Among 13 crystals that contain niobium, we seek one with a band gap of 0.933 eV, allowing a deviation of 0.100 eV. Each candidate is calculated separately with TASK, using VASP. The geometries come from an earlier relaxation with r2SCAN and were kept as they were for the present calculations. The following table lists the candidates together with their mean atomic masses, which were available beforehand.

```
candidate          structure  mean atomic mass (u)
Ba3NbSn2O9             P-3m1                  59.1
MgNb2S4                 Pnnm                  48.3
Ba2NbSnO6              Fm-3m                  58.2
TiNbV2O8                P2/m                  30.9
NbAlO4                 I-4m2                  30.6
BaNbO3      cubic perovskite                  55.6
ZrHf2NbO8               C2/m                  55.8
Nb6PbO16                Amm2                  44.4
BaSrNb2O6              Fm-3m                  50.7
NaNbO3                  P4mm                  32.8
CsNbO3                  P4mm                  54.8
NbN                   I4_1md                  53.5
KNbO3                    R3m                  36.0
```

Since earlier results for crystals that contain niobium show that those with a higher mean atomic mass mostly have a smaller band gap, the mean atomic mass served as a guide in choosing the next candidate. The first candidate is BaNbO3, which gives 0.000 eV. The value falls short, so MgNb2S4 is calculated next, as its mean atomic mass of 48.3 u is lower. This gives 0.887 eV. That result matches the target of 0.933 eV, so this crystal is the one that was sought.